The runs below seek the biaxial strain in the (001) plane at which ReMoTe2S2 (Imm2) has a volume per atom of 21.81 Å³, within 0.03 Å³. All of them were carried out with r2SCAN in VASP. The settings available for runs are -1.6, -0.8, 0, +0.8 and +1.6 %, and each run uses exactly one of them.

The initial run is made at 0 % and gives 22.18 Å³.

The result up to here was too high. Given that stretching a crystal usually gives it more volume, the appropriate next setting was -1.6 %, and it gave 21.83 Å³. That result lies close enough to the target of 21.81 Å³, and no further runs were needed.